Among 11 crystals that contain oxygen, one with a bulk modulus of 106.82 GPa is sought. The tolerance is 3.00 GPa. Calculations run one by one with CP2K and PBEsol.

Each candidate has a formation energy from earlier calculations. These values are collected in the table.

| candidate | structure | formation energy (eV/atom) |
|---|---|---|
| LiTa2AgO6 | R3 | −2.474 |
| PdPb2O3 | Immm | −0.809 |
| BaTiO3 | cubic perovskite | −3.219 |
| ZrO2 | fluorite | −3.498 |
| LuTaPb2O6 | R3 | −2.349 |
| LuYO3 | P3m1 | −3.594 |
| Ba2TiRuO6 | Fm-3m | −2.553 |
| ZrPb2O6 | P-3m1 | −1.588 |
| KLaTi2O6 | P4/mmm | −3.143 |
| BaZrO3 | cubic perovskite | −3.395 |
| KCoO2 | R-3m | −1.241 |

For crystals that contain oxygen, the formation energy and the bulk modulus tend to move in opposite directions. A higher formation energy usually means a lower bulk modulus. The search uses this pattern.

For LuYO3, the first candidate, the bulk modulus is 159.65 GPa. The value is too high. The search moves to a higher formation energy. For LuTaPb2O6, with −2.349 eV/atom, the result is 108.57 GPa. The crystal matches the target within the tolerance. No further candidates are needed.